In this exercise I search 8 crystals of space group I4mm for an effective hole mass of 1.36 mₑ, within 0.04 mₑ, calculating one candidate at a time with PBE+D3(BJ) in VASP 6.6.1.

From earlier calculations I already know the band gap of every candidate:

```
candidate   band gap (eV)
BiSb3Br4O4            1.6
ZnSn3O4               1.3
ZnSnO2                1.2
Mg2SnPbO4             1.4
Bi4Br3ClO4            2.2
Bi4BrCl3O4            2.5
MgSnS2                1.2
Bi3SbBr4O4            1.7
```

I choose the candidates using a trend from earlier results: among crystals of space group I4mm, the effective hole mass is mostly larger where the band gap is larger.

For ZnSnO2, the first candidate, I get an effective hole mass of 0.55 mₑ. Since the value is too low, I move to BiSb3Br4O4, whose band gap is larger at 1.6 eV. The result is 0.90 mₑ. The last two results, joined by a straight line, point to a band gap of about 2.1 eV. I pick Bi4Br3ClO4, the nearest remaining candidate with 2.2 eV, which gives 1.11 mₑ. The result is below the target. I therefore choose Bi4BrCl3O4, with a larger band gap of 2.5 eV, and get 1.43 mₑ. At this point I have to report that the search found nothing. From the rule I followed and the results collected, the band gap of the wanted crystal should lie between 2.2 eV and 2.5 eV. No candidate still on my list has a band gap in that range. For comparison, the closest result was Bi4BrCl3O4's, 1.43 mₑ.